## Tuning the uniaxial stress of Ru2SiGe (P2_1) by strain along [010] under uniaxial stress

Goal: a uniaxial stress of 1.1 GPa for Ru2SiGe (P2_1), within 0.2 GPa, set by strain along [010] under uniaxial stress. All runs are PBE calculations in the unnamed code. Runs are possible only at -1.5, -0.75, +0.75 and +1.5 %.

The first run, at -0.75 %, gives -1.2 GPa.

The value is too low. Since more stretching needs more tensile stress, the next run uses +1.5 %, which gives 2.2 GPa.

The last two runs, joined by a straight line, meet the target at roughly +0.77 %. The next run is at +0.75 %: 1.1 GPa.

That meets the target within the tolerance. The search stops here after three runs.